## Searching crystals of space group R3m for a target band gap

The search is among 10 crystals of space group R3m. The target is a band gap of 0.96 eV, within 0.20 eV. Calculations are made singly, with HSEsol in the unnamed code. A separate method, PBEsol, was used earlier to relax the structures. For each candidate, the mean atomic mass is known in advance. The values are as follows.

```
candidate   mean atomic mass (u)
ScZnAlO4                      29
Fe3PO7                        28
In4BSb3As2                    99
Na2Li2AsBr                    36
Al3In2Sb5                     92
Si2C3                         18
Tl4TeSeC2                    131
GaAlN2                        31
GeSnSeS                       76
Ti2VMo2N5                     41
```

For crystals of space group R3m, earlier results indicate that a higher mean atomic mass mostly goes with a smaller band gap. The candidates are chosen with this in mind. A first calculation is made for Ti2VMo2N5. It gives 0.00 eV. The value is too low. The next candidate, Si2C3, has a lower mean atomic mass (18 u). For it, 1.08 eV is obtained. The crystal sought has therefore been found.